### Setting the in-plane stress of AlNi (CsCl type) by means of biaxial strain in the (001) plane

The target is an in-plane stress of -2.7 GPa for AlNi (CsCl type), with a tolerance of 0.3 GPa. The setting varied is the biaxial strain in the (001) plane. Each run uses PBE in VASP. Calculations are available only at -1.5, -0.75, +0.75 and +1.5 %.

At -0.75 %, the first run gives -1.5 GPa. A result that is too high calls for a change of setting. The change is chosen because more stretching needs more tensile stress. -1.5 % is taken next. It yields -2.8 GPa.

This is within the tolerance. The search ends here. An exact value of -2.7 GPa corresponds to about -1.442 %, by interpolation between the runs.